**Searching among indium-doped crystals that contain selenium for a wanted substitution energy**

My aim was to find a crystal among 12 indium-doped crystals that contain selenium with a substitution energy of 3.13 eV, allowing a deviation of 0.10 eV. Each candidate was calculated separately with PBE+D3(BJ) in GPAW 26.7.0. I started from earlier calculations of the distance to the site's neighbours, which I collected for all candidates in this table:

| candidate | crystal structure | defect | mean distance to neighbours (Å) |
|---|---|---|---|
| Pt2TeSe2S | – | In-doped, sheet, cell of 24 atoms | 2.8083 |
| NbWSe4 | P-6m2 | In-doped, cell of 24 atoms | 2.6984 |
| ZrSnSe4 | P2/m | In-doped, −3% biaxial strain in the (100) plane, cell of 24 atoms | 2.7515 |
| MoSeS | P3m1 | In-doped, cell of 36 atoms | 2.7200 |
| Ga4TeSe2S | P3m1 | In-doped, cell of 32 atoms | 2.7068 |
| TaWSe2S2 | P-6m2 | In-doped, cell of 24 atoms | 2.5916 |
| Ga2SeS | P-6m2 | In-doped, cell of 32 atoms | 2.5923 |
| ZrHfTeSe3 | Pm | In-doped, cell of 24 atoms | 2.8045 |
| TiMoSeS3 | P3m1 | In-doped, cell of 24 atoms | 2.5743 |
| TiSn3Se8 | P-3m1 | In-doped, cell of 36 atoms | 2.7338 |
| TiSe2 | CdI2 type | In-doped, cell of 27 atoms | 2.7019 |
| GeSnSe4 | P-3m1 | In-doped, cell of 24 atoms | 2.7223 |

I chose the next candidate based on earlier results for indium-doped crystals that contain selenium, where a larger distance to the site's neighbours usually comes with a lower substitution energy.

1. I started with In-doped MoSeS, which gave 4.42 eV.
2. To bring the result down, I went to In-doped ZrHfTeSe3, which has a larger distance to the site's neighbours (2.8045 Å). Its result was 3.23 eV.

This crystal matches the target of 3.13 eV within the tolerance, which ended my search.